# Searching among crystals of space group R3 for a crystal with a chosen minimum optical phonon frequency

This search looks among 17 crystals of space group R3 for a minimum optical phonon frequency of 68.52 cm⁻¹ within 4.00 cm⁻¹. Each candidate is calculated in turn with PET-OMat-S in UPET.

Each candidate's bulk modulus, taken from earlier calculations, appears in the following table.

<table>
<tr><th>candidate</th><th>bulk modulus (GPa)</th></tr>
<tr><td>ScFe2BiO6</td><td>137.3</td></tr>
<tr><td>InCo3O6</td><td>190.1</td></tr>
<tr><td>YFeBi2O6</td><td>91.5</td></tr>
<tr><td>Hf3Sn3N8</td><td>126.1</td></tr>
<tr><td>Co3PtSi3Ge</td><td>192.0</td></tr>
<tr><td>TiMn2MoO6</td><td>147.0</td></tr>
<tr><td>BaHfTi2O6</td><td>140.1</td></tr>
<tr><td>MgCdWGeO6</td><td>103.2</td></tr>
<tr><td>AlRu2BiO6</td><td>188.8</td></tr>
<tr><td>Co3PdSi4</td><td>199.2</td></tr>
<tr><td>NbVAg2O6</td><td>101.4</td></tr>
<tr><td>Co3NiSi3Ge</td><td>190.4</td></tr>
<tr><td>TaWMoP3</td><td>206.9</td></tr>
<tr><td>Ni3IrSi4</td><td>197.4</td></tr>
<tr><td>Hf3Nb3SnSb</td><td>126.6</td></tr>
<tr><td>Li2TiWO6</td><td>85.2</td></tr>
<tr><td>TiFe2PbO6</td><td>144.6</td></tr>
</table>

In earlier results for crystals of space group R3, bulk modulus and minimum optical phonon frequency mostly rise together: a higher bulk modulus goes with a higher minimum optical phonon frequency. This guides the choice.

For the first candidate, BaHfTi2O6, the minimum optical phonon frequency comes out at 94.57 cm⁻¹.

Since the result is above the target, MgCdWGeO6 is chosen next for its lower bulk modulus of 103.2 GPa. Its result is 53.05 cm⁻¹.

Joining the last two results by a straight line gives a bulk modulus of about 116.9 GPa. Hf3Sn3N8, with 126.1 GPa, is nearest among those left and yields 70.47 cm⁻¹.

The search is complete after three runs, since this crystal meets the target.